# Biaxial strain in the (10-10) plane as a control on the band gap of Ga2CS (P3m1)

Using HSE06@PBE in GPAW, we searched for the biaxial strain in the (10-10) plane giving a band gap of 1.699 eV for Ga2CS (P3m1), to within 0.020 eV. All structures had first been relaxed with PBEsol. The available runs covered 0, +1.2, +2.4 and +3.6 % and no other settings.

A first run at 0 % gave 2.009 eV.

Because the first run, at an extreme setting, already gave a value that was too high, the search could only move in one direction. +1.2 % came next and gave 1.928 eV.

A linear estimate from the last two runs put the target near +4.6 %, so we ran at +3.6 %, the closest setting available. It gave 1.693 eV.

This was within the tolerance, and the search ended after three runs.